Search for a target Debye temperature among crystals that contain ruthenium

Which of 10 crystals that contain ruthenium comes to a Debye temperature of 474.99 K, within 9.00 K, was determined through successive MACE-MPA-0 calculations in MACE, one candidate per run.

The table below lists the candidates together with their volume per atom, taken from earlier calculations.

| candidate | volume per atom (Å³) |
|---|---|
| ScZr2Ru3P3 (Amm2) | 15.3 |
| Ru3Sb (Pmmn) | 15.0 |
| Ni2CuRu (R3m) | 12.1 |
| ZrCrRu2 (P4/mmm) | 15.5 |
| FeCo3Ni6Ru2 (Cm) | 11.6 |
| Sr2RuSnO6 (C2/m) | 13.3 |
| TaRuWMo (F-43m) | 15.9 |
| CoRu7 (P4/mmm) | 13.6 |
| TaCo5CuRu (Pmm2) | 12.2 |
| Ca2AlRuO6 (Fm-3m) | 11.2 |

Earlier results for crystals that contain ruthenium show that those with a larger volume per atom mostly have a lower Debye temperature, and this trend guided the choice.

Starting with ZrCrRu2, the calculation gives a Debye temperature of 354.15 K.

This is too low, so a crystal with a smaller volume per atom is taken next: Sr2RuSnO6, with a volume per atom of 13.3 Å³. It gives 389.71 K.

The value being too low, the search turns to FeCo3Ni6Ru2, which has a smaller volume per atom (11.6 Å³). Its calculated value is 475.43 K.

This crystal is therefore the one that was sought, and the search ended there.